## Selection of crystals of space group I-4m2 by band gap

The objective is to find, among 14 crystals of space group I-4m2, a crystal whose band gap is 2.533 eV within 0.100 eV. Each candidate is calculated separately with LDA in Quantum ESPRESSO.

Earlier calculations provide the mean nearest-neighbour distance for each candidate. These values are given in the following table.

```
candidate,mean nearest-neighbour distance (Å)
ZnCd2Te3,2.6946
TaNbIn2O8,1.9848
Sn2CO2,2.0241
Al2BAs3,2.2838
In3As2P,2.5714
HfBN2Cl,1.7719
ZrNiRuSi2,2.4145
ZnCd2S3,2.4032
Al2GaN3,1.8899
Al3AsP2,2.3720
GaIn2Sb3,2.7133
Si2CO2,1.7020
Al2InAs3,2.4714
ZrTiSe4,2.5385
```

Previous results for crystals of space group I-4m2 suggest that a larger mean nearest-neighbour distance is mostly accompanied by a smaller band gap. The next candidate is chosen on this basis. Starting with Al2BAs3, the calculation yields a band gap of 0.650 eV. The result lies below the target, so HfBN2Cl is taken next because of its smaller mean nearest-neighbour distance of 1.7719 Å. It gives 2.895 eV. From a straight line through the previous two results, the target should lie at a mean nearest-neighbour distance of about 1.8544 Å. The nearest remaining crystal, Al2GaN3 at 1.8899 Å, gives 3.187 eV. The calculation for Al2GaN3 runs against the rule of thumb, moving the result away from the target. Other influences besides the mean nearest-neighbour distance must be present. The search continues. To lower the result, the next crystal has a larger mean nearest-neighbour distance: Sn2CO2, at 2.0241 Å. Its calculation gives 0.263 eV. A straight line through the last two results puts the target at a mean nearest-neighbour distance of about 1.9199 Å. Of the remaining candidates, TaNbIn2O8 comes nearest (1.9848 Å), and it gives 2.536 eV. The crystal sought has thus been found after five runs.